This search looked for the biaxial strain in the (001) plane that brought the volume per atom of SiGe2Sn (C2/m) to 25.073 Å³, with a tolerance of 0.070 Å³, using PET-OMat-S in UPET 0.3.1. Calculations could be carried out only at -2, -1, 0, +1 and +2 %.

At +2 %, the first run gave 26.418 Å³. Because stretching a crystal usually gives it more volume, a result that was too high indicated which side to search next. The workflow ran 0 % and obtained 25.721 Å³.

A straight line through the last two runs reached the target at about −1.9 %. The nearest setting available was −2 %, which gave 25.047 Å³. This value was accepted as within the tolerance, which ended the search.